### Screening crystals of space group P-31m that contain carbon for a target formation energy

Calculations with PBE in VASP 6.6.1 are run on 10 crystals of space group P-31m that contain carbon in turn. The aim is a formation energy of −0.61 eV/atom. The tolerance is 0.03 eV/atom.

Earlier calculations give the volume per atom for every candidate. They are listed below.

| candidate | volume per atom (Å³) |
|---|---|
| V8Mn2Ge6C | 13.0 |
| Nb6CN2 | 13.7 |
| Cr2C | 9.9 |
| Fe10Si6C | 10.8 |
| W2C | 12.7 |
| Hf4CS2N | 14.7 |
| Mo2C | 12.6 |
| Ta6CN2 | 13.6 |
| Nb2C | 14.3 |
| Ta2C | 14.0 |

The choice of candidates is guided by earlier results for crystals of space group P-31m that contain carbon. In these, the formation energy is mostly lower when the volume per atom is larger. The search starts with V8Mn2Ge6C. The result is −0.35 eV/atom. The target is lower than this result. The next choice is Ta2C, whose volume per atom is larger, at 14.0 Å³. It gives −0.60 eV/atom. This is the crystal the search was looking for. It was found after two runs.